Problem: which of the 10 crystals that contain yttrium has a band gap of 0.47 eV, to within 0.10 eV? The band gap is calculated with WC in SIESTA 5.4.2, one candidate at a time. Before these calculations, the structures were relaxed with r2SCAN. For every candidate the mean atomic mass is known in advance:

| candidate | structure | mean atomic mass (u) |
|---|---|---|
| YGa3N4 | Cm | 44 |
| YAlN2 | C2/m | 36 |
| LaYAl2O6 | Imm2 | 38 |
| Y3NbO7 | Cmcm | 43 |
| Y3Sc2InN6 | P3m1 | 46 |
| Y3Sc2InP6 | P3m1 | 55 |
| YScAlN3 | P3m1 | 34 |
| Y3Sc2InN6 | P-3m1 | 46 |
| Y3Sc2InSb6 | P3m1 | 100 |
| KYZr2O6 | P4/mmm | 41 |

In earlier results for crystals that contain yttrium, the mean atomic mass and band gap mostly move in opposite directions, a higher mean atomic mass going with a smaller band gap. This shapes the choice. We begin with LaYAl2O6, which gives 4.04 eV. Since the value exceeds the target, we choose a higher mean atomic mass: Y3Sc2InSb6 (100 u), which gives 0.00 eV. Too low, so Y3Sc2InP6 is tried next, with its lower mean atomic mass of 55 u. Result: 0.00 eV. The result is too low, so a crystal with a lower mean atomic mass comes next: Y3Sc2InN6 (P3m1), with a mean atomic mass of 46 u. It gives 0.42 eV. That is close enough to the target, so this crystal is the answer.